To find the strain along [001] under uniaxial stress giving ZrTa2 (I4/mmm) a Fermi velocity of 3.663 ×10⁵ m/s (tolerance 0.020 ×10⁵ m/s), a series of PBE calculations was run in CP2K. Permitted settings for the runs: -3, -1.5, 0, +1.5 and +3 %.

A first calculation at 0 % yields 3.753 ×10⁵ m/s. This is above the target. Since one run does not show which direction to take, a second run is made at +1.5 %. It gives 3.799 ×10⁵ m/s. A linear estimate from the last two points puts the target near -2.9 %. The run at -3 %, the closest available setting, gives 3.524 ×10⁵ m/s. Between -3 % and 0 % the result crosses the target, so -1.5 % is chosen next, giving 3.651 ×10⁵ m/s. The result is within the tolerance, so no further runs are needed. Total: four runs. Interpolated between the calculated settings, the point at which the value equals 3.663 ×10⁵ m/s lies at about -1.32 %.